The lattice parameter c of HfMoN2 (P-6m2) is to be brought to 5.754 Å, within 0.003 Å, by choosing the pressure. Each run is a PBEsol calculation in VASP. The runs are restricted to 0, 3, 6, 9 and 12 GPa, and no other settings are available.

Starting at 0 GPa, the calculation gives 5.769 Å. So far the result is too high, and pressure usually shortens the lattice parameters. This points to 3 GPa, where we obtain 5.754 Å. This is within the tolerance of the target, so the search ends here.